Finding the biaxial strain in the plane normal to [001] that gives NbH2 (CdI2 type) a desired volume per atom

To find out which biaxial strain in the plane normal to [001] gives NbH2 (CdI2 type) a volume per atom of 8.63 Å³, within 0.01 Å³, we carry out a series of PBE+D3(BJ) calculations in the unnamed plane-wave code. Calculations are available only at the following settings: -4.91, -2.77, -1.08, -0.92, -0.58, 0 and +0.61 %.

The first run, at -2.77 %, gives 8.33 Å³. With the result too low, we can rely on a simple physical fact: stretching a crystal usually gives it more volume. The setting that this suggests next is -0.58 %, and it gives 8.55 Å³.

A linear estimate from the last two points puts the target near +0.22 %, so we run at 0 %, the closest setting, and obtain 8.59 Å³. Following a straight line through the previous two results leads to about +0.58 %, so the next run is at +0.61 %. It gives 8.66 Å³. Neither 0 % nor +0.61 % gives a result within the tolerance, although the target of 8.63 Å³ lies between their results. Since they are neighbouring settings, there is nothing left to try. We report +0.61 % as the closest, with 8.66 Å³, and note that a straight line between the two results reaches the target near +0.35 %.